A crystal with a set volume per atom among crystals that contain cobalt

The aim is to find, among 10 crystals that contain cobalt, one with a volume per atom of 14.511 Å³, within 0.200 Å³. Candidates are calculated one by one with LDA in GPAW 26.7.0. The table lists the known mean atomic mass of each candidate.

| candidate | mean atomic mass (u) |
|---|---|
| Co3Au3Sn2 (R3m) | 125.6 |
| CoNi2Ru (C2/m) | 69.3 |
| Fe2CoNi (P4/mmm) | 57.3 |
| CoSb (NiAs type) | 90.3 |
| NaCoO2 (R-3m) | 28.5 |
| CoSn (CsCl type) | 88.8 |
| MnCo2 (CdI2 type) | 57.6 |
| CoNi3Si3Ge (Pm) | 49.0 |
| CoRuSi (half-Heusler) | 62.7 |
| CeYCo4Si4 (C2/m) | 57.7 |

In earlier results for crystals that contain cobalt, those with a higher mean atomic mass mostly have a larger volume per atom. The choice of candidate follows this trend. The first run, on CoNi3Si3Ge, yields 11.761 Å³. Too low, so the search moves to a higher mean atomic mass and takes CoNi2Ru (69.3 u), which yields 10.758 Å³. Against the rule of thumb, CoNi2Ru lands further from the target. The mean atomic mass alone does not decide the outcome, and the search continues. Since the result lies below the target, CoSb comes next, with a higher mean atomic mass of 90.3 u. Its value is 15.731 Å³. Linear estimate: a mean atomic mass of about 85.1 u. Nearest remaining candidate: CoSn, at 88.8 u, giving 14.398 Å³. This is the crystal the search was looking for.